Search log for CdS (wurtzite): which biaxial strain in the (10-10) plane gives a mean nearest-neighbour distance of 2.549 Å, with a tolerance of 0.001 Å? Each point is a SevenNet-l3i5+D3(BJ) calculation in SevenNet. We can run at -1, 0, +1 and +2 %, with nothing in between.

A first run is made at 0 % and gives 2.540 Å.
Result too low at this point. It is known that stretching a crystal usually moves its atoms apart. Following that, +2 % was tried and gave 2.548 Å.
That is within tolerance, so the search stops here.